The question here is which biaxial strain in the (010) plane gives Bi3SbTe4Se2 (Pm) an in-plane stress of -0.72 GPa, within 0.10 GPa. I calculated it with PET-MAD-S 1.6+D3(BJ) in UPET. I have -2, -1, +1 and +2 % to choose from when setting up runs, and nothing in between.

I started at +1 %, which gives 0.58 GPa. The result so far is too high. Since more stretching needs more tensile stress, I moved to -1 %, which gives -0.66 GPa. That is close enough to -0.72 GPa, so I ended the search here.